Target: a maximum zone-centre phonon frequency without LO shift of 334 cm⁻¹, within 20 cm⁻¹. Candidates: 10 crystals of space group P3m1. Method: PBEsol in the unnamed code, one candidate per run.

Previous calculations provide the following bulk modulus for the candidates.

| candidate | bulk modulus (GPa) |
|---|---|
| Al5InP6 | 82.9 |
| TiMo2SiC4 | 209.5 |
| Ta3NbN2 | 276.0 |
| Cd2HgSe3 | 51.8 |
| ZrHfRuN3 | 296.5 |
| Cd4TeSe2S | 49.6 |
| Zn3CdSeS3 | 69.2 |
| YScInN3 | 184.9 |
| TaNbMo | 218.0 |
| Ga4SbAs2P | 65.5 |

Earlier results for crystals of space group P3m1 show that those with a higher bulk modulus mostly have a higher maximum zone-centre phonon frequency without LO shift. This guides the choice of candidates.

1. The calculation for ZrHfRuN3 comes first and yields 588 cm⁻¹.
2. Since the value is above the target, the search moves to a lower bulk modulus. YScInN3, at 184.9 GPa, yields 587 cm⁻¹.
3. The value is too high. The candidate Ga4SbAs2P has a lower bulk modulus, 65.5 GPa, and its result is 352 cm⁻¹.

This matches 334 cm⁻¹ within the tolerance. The search ends here.